## Matching a target electron affinity within films that contain lithium

This search goes through 9 films that contain lithium to find one with an electron affinity of 3.3 eV, within 0.1 eV. The electron affinity is calculated for one candidate at a time, using HSE06 in VASP 6.6.1. The structures used here come from an earlier relaxation with PBE.

Earlier calculations give the band gap for each candidate:

| candidate | crystal structure | film | band gap (eV) |
|---|---|---|---|
| Li4BrCl3(11-20) | R-3m | 9.3 Å | 5.7 |
| LiI(10-10) | wurtzite | 15.8 Å | 5.3 |
| LiMgH3(11-20) | R3c | 5.0 Å | 4.0 |
| Li2ICl(11-20) | R-3m | 4.0 Å | 5.4 |
| Li2Zn2AsP(11-20) | R3m | 6.2 Å | 1.4 |
| LiScS2(11-20) | R-3m | 7.4 Å | 3.1 |
| LiInTe2(110) | I-42d | 6.9 Å | 2.4 |
| Li2S(110) | antifluorite | 4.0 Å | 4.4 |
| LiCdAs(110) | half-Heusler | 6.7 Å | 1.2 |

To choose among the candidates, we lean on earlier results for films that contain lithium. In those, a larger band gap mostly came with a smaller electron affinity. Starting with LiMgH3(11-20), we get 1.9 eV. To bring the value up, we choose a crystal with a smaller band gap, namely LiCdAs(110) (1.2 eV). The result is 3.5 eV. A linear estimate from the last two results points to a band gap of roughly 1.6 eV. The closest remaining candidate is Li2Zn2AsP(11-20), at 1.4 eV, which gives 3.3 eV. This crystal meets the target of 3.3 eV within the tolerance, and the search ends.